Value of the strain along [110] under uniaxial stress for a chosen volume per atom in NaCl (rock salt)

For NaCl (rock salt), the strain along [110] under uniaxial stress is sought at which the volume per atom comes to 21.74 Å³ within 0.01 Å³. The runs use PBEsol in GPAW. Calculations are available only at the following settings: -1.6, -0.8, 0, +0.8 and +1.6 %.

The run at +1.6 % comes first and gives 21.97 Å³. Because stretching a crystal usually gives it more volume and the value so far is too high, +0.8 % is the setting to try next. It gives 21.90 Å³. By a linear estimate, the target lies at about -1.03 %. The next run uses the nearest available setting, -0.8 %, and gives 21.74 Å³. The result meets the target of 21.74 Å³ within the tolerance, so no further run is needed. The search took three runs.